Finding a crystal with a chosen band gap among crystals that contain nickel

Question: which of 9 crystals that contain nickel reaches a band gap of 1.0 eV, within 0.2 eV? I answer it one calculation at a time, with PBE0 in VASP. I relaxed all crystal structures with PBE before these calculations. The table gives the known mean atomic mass of every candidate.

| candidate | structure | mean atomic mass (u) |
|---|---|---|
| KNiF3 | cubic perovskite | 31 |
| ZrNiSn | half-Heusler | 90 |
| CoNiF4 | Cmmm | 32 |
| K2NiF4 | I4/mmm | 30 |
| Ti2NiPtSi2 | P-4m2 | 68 |
| Zr2NiPdSn2 | P-4m2 | 97 |
| Zr2HfNi3Sn3 | Imm2 | 99 |
| TiNiSi | half-Heusler | 45 |
| ZrHfTiNi3Sn3 | Cm | 94 |

I rely on a trend seen in earlier results for crystals that contain nickel: a higher mean atomic mass usually means a smaller band gap.

I begin with CoNiF4 and get a band gap of 5.5 eV.

Too high. Moving to a higher mean atomic mass, the next choice is ZrNiSn (90 u), which yields 1.2 eV.

That is the crystal sought. I needed two runs to find it.